## Searching crystals of space group Fd-3m for a chosen density

Among 8 crystals of space group Fd-3m, we looked for a crystal whose density came to 8.1 g/cm³, to within 0.2 g/cm³, running PBEsol in Quantum ESPRESSO for one candidate at a time. This was the mean atomic mass we already knew for each candidate:

| candidate | mean atomic mass (u) |
|---|---|
| GeO2 | 34.9 |
| WS2 | 82.7 |
| CaMgS2 | 32.1 |
| ZnAg | 86.6 |
| Cd2Ru2O7 | 49.0 |
| TiNbC2 | 41.2 |
| CO2 | 14.7 |
| RbOs2S6 | 73.1 |

We relied on a trend from earlier results for crystals of space group Fd-3m: a higher mean atomic mass mostly came with a higher density.

We started with Cd2Ru2O7, which gave 7.0 g/cm³.

That was too low, so the next crystal had a higher mean atomic mass. It was RbOs2S6, with 73.1 u, and it gave 5.2 g/cm³.

Against the rule, RbOs2S6 ended up further from the target, a reminder that mean atomic mass was not everything. We carried on. To bring the value up, the next pick had a higher mean atomic mass. It was ZnAg, whose mean atomic mass was 86.6 u, and the result was 9.4 g/cm³.

From the last two results, a straight line gave about 82.4 u as the mean atomic mass to aim for. Among the remaining crystals WS2 was closest, at 82.7 u, and it gave 8.2 g/cm³.

This was the crystal we wanted, so we stopped there.